Among 12 crystals that contain arsenic, we search for one with an effective hole mass of 0.24 mₑ, within 0.01 mₑ. Candidates are calculated one at a time with HLE17 in VASP 6.6.1. The calculations use structures relaxed with r2SCAN. Each candidate's minimum direct gap, as obtained in earlier calculations, is given in the table.

```
candidate,structure,minimum direct gap (eV)
AlIn2As2P,Cm,0.91
Al3B2As3P2,R3m,0.90
Al4AsP3,Amm2,2.60
Al3Ga2As3P2,R3m,1.68
ZnBeSn2As4,I-42m,0.43
Al2GaAs2P,I-4m2,1.96
Ga2BSbAs2,P3m1,0.84
Al3Ga2As4P,Imm2,1.75
Al3In2As3P2,R3m,1.18
Al2GaSbAs2,I-4m2,1.14
AlInAsP,P3m1,1.11
Al2GaBiAs2,I-4m2,0.38
```

Earlier results for crystals that contain arsenic show that those with a larger minimum direct gap mostly have a larger effective hole mass, which guides the choice. We start with Ga2BSbAs2, which gives 0.13 mₑ. Too low, so we move to a larger minimum direct gap: Al3Ga2As4P, with 1.75 eV, gives 0.24 mₑ. At 0.24 mₑ, Al3Ga2As4P reaches the target of 0.24 mₑ. In total, two runs were needed.